**AlSb (zinc blende): setting the electronic permittivity by biaxial strain in the (110) plane**

Calculations with PBEsol, run in VASP 6.6.1, are used to find the biaxial strain in the (110) plane at which AlSb (zinc blende) has an electronic permittivity of 12.00 to within 0.01. Runs can be performed only at -1.5, -0.75, 0 and +0.75 %.

First run: 11.91 at -0.75 %.

This lies below the target, and one point gives no direction. A second run at -1.5 % returns 11.85.

Since the step went the wrong way, 0 % is tried next. It gives 12.00.

That meets the target of 12.00 within the tolerance, and the search stops after three runs.